**Searching among crystals that contain indium for a crystal with a chosen Young's modulus**

Among 11 crystals that contain indium, one with a Young's modulus of 275 GPa within 8 GPa is sought. The calculations use PET-OMAD-S in UPET, one candidate at a time. From earlier calculations, formation energy is already known for each candidate:

| candidate | formation energy (eV/atom) |
|---|---|
| Ga2InAs3 (I-4m2) | -0.26 |
| V4InC3 (P6_3/mmc) | -0.52 |
| GaInB2N4 (P3m1) | -0.25 |
| Al3In2As3P2 (R3m) | -0.34 |
| Al2Ga2InAs3P2 (Pm) | -0.36 |
| ScGaInN3 (P-3m1) | -0.67 |
| AlInS3 (R32) | -0.81 |
| SrMg2InGe (I4mm) | -0.40 |
| AlIn4AsP4 (R3m) | -0.25 |
| Sc2Ga2InN5 (C2/m) | -0.83 |
| Ga2InBiAs2 (P3m1) | -0.12 |

For crystals that contain indium, earlier results indicate that Young's modulus mostly falls where formation energy is higher. The search uses this to pick candidates. The search begins with Al2Ga2InAs3P2, which gives 91 GPa. The value lies below the target. A candidate with a lower formation energy is needed. Sc2Ga2InN5, at -0.83 eV/atom, gives 275 GPa. This crystal is the one that was looked for, and the search ends here.